Which share of Cd replaced by Hg gives CdSe (wurtzite) a maximum zone-centre vibration frequency of 215 cm⁻¹, within 2 cm⁻¹? This is determined with Stillinger-Weber in LAMMPS. The settings open to calculation are 0, 25, 50, 75 and 100 %, and no others.

The search starts at 25 %, with a result of 254 cm⁻¹. The result lies above the target, and a single run gives no direction. The run at 0 % gives 260 cm⁻¹. That step went the wrong way. Reversing to 50 % gives 246 cm⁻¹. Not far enough yet. A run further on, at 75 %, yields 239 cm⁻¹. The last step went the right way but not far enough. At 100 % the result is 216 cm⁻¹. This meets the target within the tolerance. The search ends after five runs.